**Adjusting the biaxial strain in the (001) plane to set the density of BaZnSeO (Pm)**

We seek the biaxial strain in the (001) plane at which BaZnSeO (Pm) has a density of 5.34 g/cm³, to within 0.02 g/cm³, and determine it with PBE calculations in the unnamed plane-wave code. For this question the available settings are -3, -1.5, 0, +1.5 and +3 %, and the answer must be drawn from among them.

A first calculation at +3 % yields 5.19 g/cm³. It helps here to recall that stretching a crystal usually lowers its density. The value obtained so far is too low, so the next run uses 0 %, on the side this indicates, and yields 5.34 g/cm³. This lies within the tolerance of the target, so the search ends after two runs.